For WMo (Ama2), we looked for the share of Mo replaced by Ta at which the mean nearest-neighbour distance was 2.6339 Å, give or take 0.0030 Å. We ran PET-OMat-S in UPET at one setting after another. We restricted ourselves to 0, 25, 50, 75 and 100 %, because no calculations could be carried out at any other setting.

Our first run was at 25 %. It gave 2.6156 Å.
Too low. One run did not tell us the direction, so we made a second one at 0 % and got 2.6023 Å.
A straight line through the last two runs reached the target at about 59 %. The nearest setting available was 50 %, which gave 2.6335 Å.
This was within the tolerance, so the search stopped here.

The table below lists all the runs described above, in the order in which they were made.

| share replaced (%) | mean nearest-neighbour distance (Å) |
|---|---|
| 25 | 2.6156 |
| 0 | 2.6023 |
| 50 | 2.6335 |